Suppose we want the density of GeSn3 (C2/c) to be 7.27 g/cm³, within 0.01 g/cm³. At which biaxial strain in the (001) plane does this happen? We find out through calculations with PBEsol, run in VASP. Only -3.6, -2.4, -1.2 and 0 % are available as settings for the runs, and any answer must be chosen from among them.

We begin with a first run at 0 %, which gives 7.18 g/cm³.

Since the result so far is too low and since stretching a crystal usually lowers its density, the sensible next step is −2.4 %. Running it gives 7.35 g/cm³.

Using a straight line through the last two points, we estimate that the target lies at about −1.3 %. The run at −1.2 %, the nearest available setting, yields 7.27 g/cm³.

That result is close enough to the target, 7.27 g/cm³, and the search ends after three runs.